Among 13 crystals of four elements, which one has a maximum zone-centre phonon frequency without LO shift of 194.49 cm⁻¹, to within 20.00 cm⁻¹? Each candidate is calculated in turn with SevenNet-0, using SevenNet.

Earlier calculations give the mean nearest-neighbour distance of each candidate, as listed in the table below.

```
candidate,structure,mean nearest-neighbour distance (Å)
Sr2NbBiO6,Amm2,2.05
Al7Sb2As2P3,R3m,2.44
Be7HgTe2S6,P3m1,2.15
CaMgTi2O6,Imm2,1.99
NaNbWO6,R3,1.96
KScTi2O6,Pmm2,1.96
Al2Co2NiAg,P-4m2,2.45
ZrTiVN3,I4mm,2.08
HfSnPb2O6,Pmm2,2.16
MnFePd5Pt,Pmmm,2.71
ScAlBi2O6,P-6m2,2.06
ZrTi2NbO8,I-4m2,1.87
PtSnSeS3,Ima2,2.46
```

Among crystals of four elements, a larger mean nearest-neighbour distance has mostly gone with a lower maximum zone-centre phonon frequency without LO shift in earlier results. This helps us decide which candidate to try.

Our first candidate, KScTi2O6, gives 767.36 cm⁻¹. Too high. A larger mean nearest-neighbour distance should help, so MnFePd5Pt is next, with a mean nearest-neighbour distance of 2.71 Å. It gives 193.61 cm⁻¹. As this falls within the tolerance, the search ends with this crystal, after two runs in total.